Target: a minimum optical phonon frequency of 202.6 cm⁻¹ (tolerance 1.0 cm⁻¹) for VS2 (single layer), adjusted through the biaxial strain in its plane. Method: PBEsol+U, VASP 6.6.1. Calculations are available only at 0, +1, +2 and +3 %.

A first run was made at 0 %. It gives 214.3 cm⁻¹.

A value that is too high at the very end of the range leaves only the settings on one side to be tried, and the search accordingly moved to +1 %, where the result was 209.3 cm⁻¹.

Drawing a straight line through the last two points places the target at about +2.3 %. The run at +2 %, the nearest available setting, gives 202.8 cm⁻¹.

This is within the tolerance, and the search ends after three runs.